Search among 12 films that contain germanium for a work function of 4.621 eV, within 0.050 eV. Each work function is calculated separately, with PBE in GPAW 26.7.0.

We start from known values. Earlier calculations give the following mean nearest-neighbour distance for the candidates:

\begin{tabular}{lrrr}
\hline
candidate & crystal structure & film & mean nearest-neighbour distance (Å) \\
\hline
TiSiGe(001) & C2/c & 4.4 Å & 2.52 \\
Pt4SiGe(010) & C2/m & 4.0 Å & 2.42 \\
MoGeO4(010) & Cmmm & 10.1 Å & 1.91 \\
TaGe2(0001) & P6\_222 & 6.8 Å & 2.67 \\
TiPtGe(110) & half-Heusler & 6.4 Å & 2.54 \\
ZrPtGe2(100) & Pmn2\_1 & 6.2 Å & 2.66 \\
ZnRhIrGe(110) & F-43m & 6.5 Å & 2.58 \\
CeCuAgGe2(100) & I-4m2 & 4.2 Å & 2.59 \\
TaW2Si2Ge(110) & – & 9 Å, Ta at the surface & 2.58 \\
Ni2SiGe(100) & P2\_1 & 14.0 Å & 2.36 \\
NiPdGe2(010) & P2\_1/m & 3.6 Å & 2.37 \\
HfPtGe2(100) & Pmn2\_1 & 7.7 Å & 2.62 \\
\hline
\end{tabular}

The choice rests on earlier results for films that contain germanium. In these, the work function mostly falls as the mean nearest-neighbour distance rises.

Start with ZrPtGe2(100). Result: 4.348 eV. The value falls short. The choice moves to a smaller mean nearest-neighbour distance: TiPtGe(110), at 2.54 Å. It gives 4.282 eV. The result for TiPtGe(110) moved away from the target. This goes against the rule of thumb. So the mean nearest-neighbour distance is not all that counts. The search goes on. Since the result is too low, the next candidate has a smaller mean nearest-neighbour distance. This is NiPdGe2(010), with 2.37 Å. Its result: 4.603 eV. This crystal matches the target 4.621 eV. The search stops after three runs.